On the choice of pressure for a given volume per atom of Mg3ZnO4 (P4/mmm)

Calculations with LDA, performed in SIESTA 5.4.2, are used to determine the pressure at which the volume per atom of Mg3ZnO4 (P4/mmm) equals 9.048 Å³ to within 0.050 Å³. Calculations are available only at the following settings: 0, 5, 10 and 20 GPa.

A first calculation is made at 0 GPa and returns 9.205 Å³. The result up to this point is too high. Given that pressure lowers the volume per atom, the setting 10 GPa is examined next. It gives 8.745 Å³.

A linear estimate from the two latest runs gives approximately 3.4 GPa. The nearest available setting is 5 GPa, where the result is 8.960 Å³. Although 9.048 Å³ lies between the results for 0 GPa and 5 GPa, which are adjacent among the available settings, neither result falls within the tolerance. Of the two, 5 GPa comes closest, with 8.960 Å³. Interpolating linearly gives an estimate of about 3.2 GPa.